Among 11 crystals that contain arsenic, we look for a Young's modulus of 218 GPa, allowing 6 GPa. Candidates are calculated one after another with PET-MAD-S 1.6 in UPET 0.3.1. From earlier calculations, the candidates have the following values of volume per atom.

```
candidate     structure  volume per atom (Å³)
In5As2P3             C2                 26.76
MgAl2As2           R-3m                 21.51
Zn2Si2SbAsP2         P1                 21.48
Al3Ga2AsP4          R3m                 20.89
Li4AsH           I4_1/a                 15.25
AlInSbAs           P3m1                 28.92
GaIn4As2P3          R3m                 25.69
AlInBiAs           Pmm2                 30.03
NaScAg2AsP         P321                 18.98
MgRu6As2P2         Amm2                 14.26
AlB3AsP3           P3m1                 14.11
```

Since earlier results for crystals that contain arsenic mostly pair a larger volume per atom with a lower Young's modulus, we choose candidates accordingly.

The first candidate is AlInBiAs, with a Young's modulus of 64 GPa. The result is below the target. Next is Li4AsH, with a smaller volume per atom of 15.25 Å³, giving 38 GPa. The result for Li4AsH breaks the rule of thumb, a reminder that the volume per atom is not the only factor. The search continues. Since the value falls short, we try AlB3AsP3, whose volume per atom is smaller at 14.11 Å³. It gives 222 GPa. With this result the crystal meets the target of 218 GPa, and we stop after three runs.